Here we search 13 films that contain tin for one with an ionisation energy of 7.389 eV, with a tolerance of 0.100 eV. Each step is a PBEsol calculation in VASP for a single candidate. Earlier calculations give the mean nearest-neighbour distance for every candidate, as shown in the following table.

| candidate | crystal structure | film | mean nearest-neighbour distance (Å) |
|---|---|---|---|
| SnPb4Te4Se(11-20) | R3m | 6.8 Å | 2.8932 |
| Ge4SnTe4Se(11-20) | R3m | 8.4 Å | 2.7408 |
| Sn4PbSe5(110) | I4/mmm | 6.0 Å | 2.7419 |
| Al2CdSnSb4(010) | Cm | 9.0 Å | 2.6957 |
| SnPbSeS(11-20) | P3m1 | 8.2 Å | 2.7158 |
| SnF2(001) | P4_12_12 | 8.2 Å | 2.0867 |
| Ca2ZrSnS6(010) | P2_1/c | 14.0 Å | 2.5282 |
| Mg6SiSn2(001) | Immm | 21.0 Å | 2.7879 |
| GeSnO4(010) | Cmmm | 16.4 Å | 1.9327 |
| LiInSn(110) | half-Heusler | 4.7 Å | 2.8815 |
| SnO2(110) | rutile | 13.5 Å | 2.0331 |
| GeSnSb2Te3Se2(010) | Cm | 5.9 Å | 2.6858 |
| MgSnO3(001) | C2/m | 18.1 Å | 1.9652 |

When we look at earlier results for films that contain tin, a larger mean nearest-neighbour distance tends to go with a lower ionisation energy. That gives us a sensible way to choose.

Starting with GeSnSb2Te3Se2(010), we get an ionisation energy of 4.470 eV. We are below the target, so we go to MgSnO3(001), whose mean nearest-neighbour distance of 1.9652 Å is smaller. This gives 7.088 eV. Too low. The next candidate should have a smaller mean nearest-neighbour distance, so we take GeSnO4(010), at 1.9327 Å, and get 7.328 eV. This crystal matches the target closely enough, and the search is complete.